Which of the films that contain niobium reaches a chosen surface energy

The task is to find, among 11 films that contain niobium, a crystal with a surface energy of 1.128 J/m² within 0.070 J/m². We use MACE-MPA-0+D3(BJ) in MACE and treat the candidates one by one. The table below lists the mean nearest-neighbour distance for every candidate, taken from earlier calculations.

```json
[
  {"candidate": "LiNbO2(11-20)", "crystal structure": "P6_3/mmc", "film": "4.3 Å", "mean nearest-neighbour distance (Å)": 1.9799},
  {"candidate": "LaNbO4(010)", "crystal structure": "C2/c", "film": "17.1 Å", "mean nearest-neighbour distance (Å)": 1.9793},
  {"candidate": "NbFeSb(110)", "crystal structure": "half-Heusler", "film": "8.4 Å", "mean nearest-neighbour distance (Å)": 2.4800},
  {"candidate": "MgTaNbO6(100)", "crystal structure": "P4_2nm", "film": "4.8 Å", "mean nearest-neighbour distance (Å)": 1.8971},
  {"candidate": "TaNbP2(010)", "crystal structure": "Pc", "film": "4.7 Å", "mean nearest-neighbour distance (Å)": 2.4705},
  {"candidate": "TaNbO5(010)", "crystal structure": "P2_1/m", "film": "9.6 Å", "mean nearest-neighbour distance (Å)": 1.9006},
  {"candidate": "NbGaO4(100)", "crystal structure": "C2/m", "film": "17.9 Å", "mean nearest-neighbour distance (Å)": 1.9057},
  {"candidate": "NbBiO4(010)", "crystal structure": "P2/c", "film": "17.2 Å", "mean nearest-neighbour distance (Å)": 1.9969},
  {"candidate": "Li2NbBiO6(11-20)", "crystal structure": "R-3", "film": "10.4 Å", "mean nearest-neighbour distance (Å)": 1.9664},
  {"candidate": "NbP(110)", "crystal structure": "I4_1md", "film": "7.1 Å", "mean nearest-neighbour distance (Å)": 2.4402},
  {"candidate": "Sc2TaNbO8(001)", "crystal structure": "Immm", "film": "3.4 Å", "mean nearest-neighbour distance (Å)": 2.0190}
]
```

Among films that contain niobium, a larger mean nearest-neighbour distance mostly goes with a higher surface energy, as earlier results show. The search uses this relation to choose its candidates.

For NbFeSb(110), our first candidate, the calculation yields 2.311 J/m². We are above the target and move to Sc2TaNbO8(001), whose mean nearest-neighbour distance of 2.0190 Å is smaller. This gives 1.174 J/m². The result meets the target of 1.128 J/m², so this crystal is the one sought.